Using r2SCAN in the unnamed code, we search for the biaxial strain in the (001) plane at which the volume per atom of CaTiO3 (cubic perovskite) comes to 11.26 Å³, allowing a deviation of 0.02 Å³. The setting must come from the list -1, 0, +1 and +2 %, as these are the only values at which a run is possible.

At 0 %, the starting point, the calculation yields 11.43 Å³. The value so far is too high. Since stretching a crystal usually gives it more volume, the next run moves to -1 %, which gives 11.27 Å³. The value falls within the tolerance, which concludes the search.